We search 15 crystals of space group Pm for a maximum zone-centre phonon frequency without LO shift of 513.7 cm⁻¹, allowing 10.0 cm⁻¹ either way. One candidate at a time, the maximum zone-centre phonon frequency without LO shift is calculated with MACE-MPA-0 in MACE.

From earlier calculations, we already know the mean nearest-neighbour distance of each candidate. The table below lists these values.

```
candidate    mean nearest-neighbour distance (Å)
Ti2NiMoSi4                                  2.37
Mg3CdCu4O8                                  1.99
Ti2Nb2CN                                    2.13
Si4GeSnN8                                   1.77
LuYAl2O6                                    1.94
Zr3MoSi4                                    2.56
Zr2NbCN2                                    2.19
Co3PdSi2Ge2                                 2.32
La3TiO6                                     2.22
PdPt3Si3Ge                                  2.45
FeCo2NiB4                                   1.96
Zn2CdSnO4                                   2.06
Fe3Ir3AsP2                                  2.31
Zn2CdCuO4                                   2.01
TiAl3N4                                     1.92
```

Earlier results for crystals of space group Pm show that those with a larger mean nearest-neighbour distance mostly have a lower maximum zone-centre phonon frequency without LO shift. We use this to guide the choice among the candidates.

The search opens with TiAl3N4, whose calculated maximum zone-centre phonon frequency without LO shift is 629.7 cm⁻¹. That is too high, so next we take a crystal with a larger mean nearest-neighbour distance: Zn2CdSnO4, whose mean nearest-neighbour distance is 2.06 Å. It gives 495.0 cm⁻¹. A linear estimate from the last two results suggests a mean nearest-neighbour distance of roughly 2.04 Å. Zn2CdCuO4, with 2.01 Å, is the nearest candidate left, and its result is 483.9 cm⁻¹. With Zn2CdCuO4 we ended up further from the target, contrary to the rule of thumb. Clearly mean nearest-neighbour distance does not decide everything, and we continue. We are too low, which points to a crystal with a smaller mean nearest-neighbour distance. With 1.96 Å, FeCo2NiB4 fits, and it gives 670.6 cm⁻¹. From a straight line through the previous two results, the target should sit at a mean nearest-neighbour distance near 2.00 Å. The best match left is Mg3CdCu4O8, whose mean nearest-neighbour distance is 1.99 Å, and it gives 516.1 cm⁻¹. That makes this crystal the one we wanted, and the search is done.